Among 14 crystals that contain hafnium, the question is which has a formation energy of -0.7659 eV/atom, within 0.1000 eV/atom. To answer it, candidates are calculated in turn with r2SCAN in GPAW. The table below lists the mean nearest-neighbour distance of each candidate, taken from earlier calculations.

| candidate | mean nearest-neighbour distance (Å) |
|---|---|
| Hf3BN2 (Immm) | 2.306 |
| Zr3HfN4 (C2/m) | 2.262 |
| Sr3HfTi2O9 (P4/mmm) | 2.130 |
| ZrHf3Si8 (Amm2) | 2.561 |
| Ba2HfTiO6 (Fm-3m) | 2.185 |
| Hf2TaC (Imm2) | 2.304 |
| HfNbAlC (P-3m1) | 2.387 |
| Hf3TaSi8 (C222) | 2.596 |
| Hf6C5 (C2/m) | 2.245 |
| HfTa2NbMo4 (P4/mmm) | 2.798 |
| HfFeIr6 (Fm-3m) | 2.750 |
| HfAl2PbO6 (P4/mmm) | 1.985 |
| HfTiWSi6 (P2) | 2.553 |
| Hf4Mo2CN5 (P-3m1) | 2.200 |

Earlier data on crystals that contain hafnium show a tendency that helps here. Those with a larger mean nearest-neighbour distance mostly also have a higher formation energy, and the next candidate is chosen accordingly.

The first candidate is ZrHf3Si8, with a formation energy of -0.5873 eV/atom.

Because this is too high, we try HfTiWSi6, which has a smaller mean nearest-neighbour distance (2.553 Å), and obtain -0.4137 eV/atom.

With HfTiWSi6 the value moved away from the target. The mean nearest-neighbour distance is a useful guide but not a complete one, so we continue. Since the result lies above the target, we turn to a crystal with a smaller mean nearest-neighbour distance. This is HfNbAlC, at 2.387 Å, and it gives -0.7031 eV/atom.

This is close enough to -0.7659 eV/atom, so this crystal is the answer to the search.